This search looks for the share of S replaced by Te that brings the formation energy of SiS2 (Ibam) to -0.0682 eV/atom within 0.0400 eV/atom, using VASP 6.6.1 with r2SCAN+D3(BJ). Calculations are possible at 0, 25, 50, 75 and 100 %, and at no other settings.

At 75 %, the first calculation comes out at -0.2121 eV/atom.

We are below the target, but one run does not give us a slope. At 100 %, the next run gives -0.0448 eV/atom.

The result falls within the tolerance, which completes the search.